## Screening mercury-doped crystals for a target substitution energy

This section searches 11 mercury-doped crystals for one with a substitution energy of 6.230 eV, within 0.200 eV, calculating one candidate at a time with r2SCAN+rVV10 in the unnamed code.

Earlier calculations give the following values of distance to the site's neighbours for the candidates.

| candidate | crystal structure | defect | mean distance to neighbours (Å) |
|---|---|---|---|
| AlAgS2 | P3m1 | Hg-doped, cell of 36 atoms | 2.647 |
| Ba3Zn2Au2P4 | P-3m1 | Hg-doped, cell of 44 atoms | 2.667 |
| GeSb4Te6S | P-3m1 | Hg-doped, cell of 48 atoms | 3.084 |
| GaCuS2 | I-42d | Hg-doped, cell of 32 atoms | 2.585 |
| Ga3InAs4 | Amm2 | Hg-doped, cell of 32 atoms | 2.571 |
| Ga4CdO7 | C2/c | Hg-doped, cell of 24 atoms | 2.181 |
| ZnAg2SiO4 | Pc | Hg-doped, cell of 32 atoms | 2.231 |
| Bi3SbTe5Se | Cm | Hg-doped, cell of 40 atoms | 3.328 |
| SrAlGaS4 | P4/nbm | Hg-doped, cell of 28 atoms | 2.500 |
| Cu3AsS4 | Pmn2_1 | Hg-doped, cell of 32 atoms | 2.549 |
| ZnCu2SiTe4 | I-42m | Hg-doped, cell of 32 atoms | 2.801 |

Earlier results for mercury-doped crystals show that those with a larger distance to the site's neighbours mostly have a lower substitution energy. This guides the choice of candidates. The search begins with Hg-doped ZnCu2SiTe4, which gives 0.700 eV. For Hg-doped Ga4CdO7, chosen for its smaller distance to the site's neighbours of 2.181 Å after a result that was too low, the calculation gives 6.313 eV. The target of 6.230 eV is met within the tolerance by this crystal, and no further candidates are needed.